The aim is to find the pressure that gives TaNb4N5 (R-3m) a lattice parameter c of 39.572 Å, within 0.009 Å. This is worked out with a series of calculations using MACE-MPA-0 in MACE. The possible settings are 0, 1.5, 3, 4.5 and 6 GPa. Runs at other values are not an option.

At 0 GPa, the first calculation comes out at 39.744 Å. The value so far is too high. Since pressure usually shortens the lattice parameters, the next setting to try is 1.5 GPa, which gives 39.710 Å. The last two runs, joined by a straight line, reach the target at roughly 7.6 GPa. So the next run is at 6 GPa, the nearest setting available, giving 39.571 Å. This is close enough to the target of 39.572 Å, and the search stops.